Films that contain aluminium: screening by electron affinity

The question considered here is which of 15 films that contain aluminium has an electron affinity of 4.4 eV, within 0.1 eV. The electron affinity is calculated for one candidate at a time with LDA in CP2K 2026.2. Structural relaxation preceded these calculations and was carried out with PBEsol.

Listed below is the band gap of each candidate, as found in earlier calculations.

| candidate | crystal structure | film | band gap (eV) |
|---|---|---|---|
| Al2GaAs3(100) | I-4m2 | 8.0 Å | 1.06 |
| Al5As4P(100) | I-4 | 17.8 Å | 0.42 |
| AlGa2As3(11-20) | P3m1 | 8.0 Å | 0.99 |
| Sc2Al3InN6(10-10) | P31m | 4.9 Å | 1.60 |
| AlGaAsN(11-20) | P3m1 | 3.5 Å | 2.13 |
| AlGa2InSb4(11-20) | P3m1 | 8.8 Å | 0.94 |
| AlGa2As2P(11-20) | P3m1 | 5.9 Å | 0.25 |
| Sc2Al2InN5(100) | C2/m | 17.6 Å | 0.42 |
| Al4GaP5(100) | Imm2 | 7.7 Å | 1.32 |
| Al2CS(11-20) | R3m | 6.9 Å | 1.04 |
| AlIn4Sb2P3(11-20) | R3m | 8.6 Å | 0.99 |
| Al7Sb2As5(110) | – | 14 Å, Sb at the surface | 0.34 |
| AlGa4P2N3(11-20) | R3m | 3.4 Å | 2.30 |
| AlBN2(010) | Pmc2_1 | 5.0 Å | 2.00 |
| KAlTe2(101) | I4/mcm | 8.0 Å | 1.88 |

The choice follows a trend seen in earlier results for films that contain aluminium, in which a larger band gap mostly goes with a smaller electron affinity.

The first calculation concerns AlGaAsN(11-20), and the result is 3.3 eV. The value lies below the target. The search therefore turns to AlGa2InSb4(11-20), whose band gap of 0.94 eV is smaller, and obtains 4.1 eV. This is too low, so a crystal with a smaller band gap is taken next: Al5As4P(100), whose band gap is 0.42 eV. It gives 4.4 eV. The search thus ends with this crystal, whose value matches the target of 4.4 eV within the tolerance.